### Which of the crystals that contain ruthenium has the wanted density

I was looking for one among 15 crystals that contain ruthenium with a density of 7.045 g/cm³, to within 0.400 g/cm³. Each candidate was calculated in turn in UPET using PET-OMAD-S.

Here is the mean atomic mass for each candidate, which was known beforehand.

```
candidate          mean atomic mass (u)
RuGe (Pnma)                        86.8
HfPtRuSi2 (I-4m2)                 106.2
Al2RuB6 (R-3m)                     24.4
IrRu3 (Pmm2)                      123.9
CaRu2P2 (I4/mmm)                   60.8
Ti2NbRu3 (Cmmm)                    82.0
LiAl2Ru (Heusler)                  40.5
TaRu (CsCl type)                  141.0
Pt2RuTe6 (C2/m)                   139.6
In3Ru2Pb (Fmmm)                   125.6
HfAlIrRu (F-43m)                  124.7
Al2CoRu (P2_1)                     53.5
Ta2CuRu (P4mm)                    131.6
TiTaNbRu3 (Pmm2)                  104.2
RuMoN2 (P6_3/mmc)                  56.3
```

For crystals that contain ruthenium, a higher mean atomic mass had mostly gone with a higher density in earlier results. I chose candidates with that in mind.

My first pick was In3Ru2Pb, with a result of 9.757 g/cm³. Since the value was too high, I went for RuGe, with a lower mean atomic mass of 86.8 u. It came out at 9.995 g/cm³. The step to RuGe led away from the target, against expectation, so the mean atomic mass did not tell the whole story. The search continued. Since the value was too high, I went for Al2CoRu, with a lower mean atomic mass of 53.5 u. It came out at 6.967 g/cm³. With this crystal inside the tolerance, the search was complete after three runs.